To find which of 15 crystals of space group F-43m reaches a net spin moment per atom of 1.02 μB, to within 0.04 μB, the candidates go through PBEsol calculations in Quantum ESPRESSO one at a time.

From earlier calculations, the mean nearest-neighbour distance of each candidate is already known:

| candidate | mean nearest-neighbour distance (Å) |
|---|---|
| MnNiRhPb | 2.6875 |
| AlCoNiCu | 2.4424 |
| TaCoNiRu | 2.5735 |
| InCoNiCu | 2.5535 |
| CoCuIr4O8 | 2.0255 |
| ZnAl4CuO8 | 1.9206 |
| MnAl4HgSe8 | 2.5361 |
| GaCoNiCu | 2.4459 |
| SrCaScIrO6 | 2.1146 |
| MnInAgPd | 2.7684 |
| TiNiCuW | 2.5880 |
| Mn2CoSi | 2.4019 |
| ZnCrFeCo | 2.4958 |
| AlGaOs4O8 | 1.9307 |
| Al4NiPdO8 | 1.9327 |

Earlier results for crystals of space group F-43m show that those with a larger mean nearest-neighbour distance mostly have a larger net spin moment per atom. This guides the choice of the next candidate.

We begin with ZnAl4CuO8. Its net spin moment per atom comes out as 0.07 μB. Since the result is too low, the search turns to MnAl4HgSe8, whose mean nearest-neighbour distance is larger at 2.5361 Å. Its result is 0.36 μB. The result lies below the target. We move to a crystal with a larger mean nearest-neighbour distance, MnInAgPd (2.7684 Å), and get 1.01 μB. This crystal meets the target, and the search stops here.